The question was which of 13 crystals of space group P3m1 has an effective hole mass of 0.6 mₑ, within 0.1 mₑ. The effective hole mass was calculated with PBE in CP2K, for one candidate at a time.

The table below gives the band gap for each candidate, as obtained in earlier calculations.

```
candidate     band gap (eV)
Al3GaSb4               0.38
Si7Ge5                 0.34
TiCdSbN                0.44
GaAl3As4               0.96
AlGaBN3                3.01
Zn5CdSe2S4             1.25
Ba2SrZr2SnO9           3.85
YGaP2                  0.67
ScAl2Ga3P6             1.19
Al3Sb2As               0.35
Mg4HfGeO8              3.32
YAlGa4N6               1.77
ZnCd7Se8               0.51
```

Earlier results for crystals of space group P3m1 show that those with a larger band gap mostly have a larger effective hole mass, and this was used to guide the choice of candidates.

First, ZnCd7Se8 was calculated, with a result of 0.2 mₑ. To bring the result up, Zn5CdSe2S4 was taken next, as its band gap of 1.25 eV is larger. It gave 0.3 mₑ. The last two results, joined by a straight line, reach the target at a band gap of about 3.47 eV. The candidate nearest to this, Mg4HfGeO8 (3.32 eV), gave 2.4 mₑ. A straight line through the last two results puts the target at a band gap of about 1.55 eV. Of the candidates left, YAlGa4N6 comes nearest (1.77 eV), and it gave 0.6 mₑ. This lies within the tolerance, and the search was stopped after four runs, with this crystal as the result.